Searching crystals of space group I-4 for a wanted formation energy

I looked for a formation energy of -0.7102 eV/atom, within 0.0900 eV/atom, among 11 crystals of space group I-4. Each candidate was calculated in turn, using PBEsol in VASP. Here is the mean nearest-neighbour distance of each candidate from earlier calculations.

| candidate | mean nearest-neighbour distance (Å) |
|---|---|
| ZrSiGePbO8 | 1.796 |
| MgCdPb2N4 | 2.140 |
| Cu2ZnSnS4 | 2.302 |
| Al4Sb2AsP | 2.468 |
| AlHgBiTe4 | 2.730 |
| CaCu2PbSe4 | 2.490 |
| GaIn4Sb5 | 2.738 |
| BaSrHfSnO6 | 2.193 |
| Na2CuPS4 | 2.299 |
| YScGa2N4 | 2.019 |
| Na2AlBSe4 | 2.322 |

The choice follows a trend seen for crystals of space group I-4: where the mean nearest-neighbour distance is larger, the formation energy is mostly higher too.

I started with GaIn4Sb5, which gave -0.0815 eV/atom.

The result was above the target. So I went to a smaller mean nearest-neighbour distance and chose CaCu2PbSe4 (2.490 Å). That gave -0.5206 eV/atom.

The last two results, on a straight line, call for a mean nearest-neighbour distance near 2.383 Å. Among the remaining crystals, Na2AlBSe4 is closest with 2.322 Å. Its result was -0.7380 eV/atom.

That matches -0.7102 eV/atom within the tolerance. This is the one. It took three runs.